## Finding the pressure for a target density in La2MgBiO6 (R-3)

Target: a density of 7.862 g/cm³ ± 0.030 g/cm³ for La2MgBiO6 (R-3), by adjusting the pressure. Calculations: PBEsol, VASP. Runs are restricted to 0, 4, 8 and 12 GPa, and no other settings can be requested.

The search begins at 0 GPa, with a result of 7.194 g/cm³.

The current result is too low, and pressure raises the density. The search therefore moves to 4 GPa and obtains 7.458 g/cm³.

From a linear estimate the target lies at about 10.1 GPa. Running at the nearest setting, 12 GPa, yields 7.864 g/cm³.

This matches the target of 7.862 g/cm³ within tolerance. The search stops after three runs.

The following table gives every run from this page in the order it was made.

```json
[
  {"pressure (GPa)": 0, "density (g/cm³)": 7.194},
  {"pressure (GPa)": 4, "density (g/cm³)": 7.458},
  {"pressure (GPa)": 12, "density (g/cm³)": 7.864}
]
```